For TiO2 (I4_1/amd), I want to know at which biaxial strain in the (110) plane the mean nearest-neighbour distance equals 1.9346 Å to within 0.0010 Å. I run LAMMPS with Buckingham at a series of settings to find out. For this question I am limited to the settings 0, +1.5, +3 and +4.5 %, and I cannot place runs between them.

At 0 % I get 1.9275 Å. The value so far was too low. Since stretching a crystal usually moves its atoms apart, I moved to +3 %, on the side this points to, and obtained 1.9371 Å. The runs at 0 % and +3 % lie on either side of the target. At +1.5 %, between the two, I get 1.9320 Å. The search stops here without success. Between the neighbouring settings +1.5 % and +3 %, the result passes the target of 1.9346 Å, but neither of them comes within the tolerance. Of the two, +3 % is closer, giving 1.9371 Å. Linear interpolation between their results puts the target at about +2.3 %.

I have collected every run mentioned above in the following table, in the order in which I made them.

```
strain (%)	mean nearest-neighbour distance (Å)
0	1.9275
3	1.9371
1.5	1.9320
```